Which share of S replaced by Te gives CdHgSeS (R3m) a density of 6.645 g/cm³, within 0.010 g/cm³? Runs with PBEsol in VASP settle it. The available settings are 0, 25, 50, 75 and 100 %, and no others can be run.

The search starts at 100 %, with a result of 6.843 g/cm³. Starting at the extreme setting left a value that is too high. Every remaining setting lies on one side. The next run uses 75 % and gives 6.790 g/cm³. A straight line through the two latest runs points to about 7 %. The run at 0 %, closest to it, gives 6.554 g/cm³. A straight line through the last two runs reaches the target at about 29 %. The nearest available setting is 25 %, which gives 6.648 g/cm³. That result is close enough to 6.645 g/cm³. The search stops after four runs.